### Pressure needed for a chosen lattice parameter a in ZnCdO2 (P3m1)

Question: at which pressure does the lattice parameter a of ZnCdO2 (P3m1) come to 3.27 Å, within 0.01 Å? I answer it with PBEsol calculations in Quantum ESPRESSO 7.5. I have no settings other than 0, 5, 10 and 20 GPa to work with.

I start at 5 GPa. It gives 3.32 Å. Current result: too high. Because pressure usually shortens the lattice parameters, the next setting is 20 GPa. It gives 3.16 Å. A linear estimate gives about 9.7 GPa. I take 10 GPa, the nearest setting, and get 3.26 Å. That meets the target of 3.27 Å, and I end the search.